Finding the biaxial strain in the (001) plane that gives TaFePb2O6 (P4/mmm) a chosen density

The question here is at which biaxial strain in the (001) plane the density of TaFePb2O6 (P4/mmm) reaches 9.82 g/cm³, within 0.01 g/cm³. We answer it with PBEsol calculations in the unnamed plane-wave code. The choice is limited to 0, +0.8, +1.6 and +2.4 %. Runs at other settings are not possible.

The first run, at +2.4 %, gives 9.76 g/cm³. The result so far is too low, and stretching a crystal usually lowers its density. On that basis the search continues with +1.6 %, which returns 9.82 g/cm³. This is within the tolerance, so the search ends here.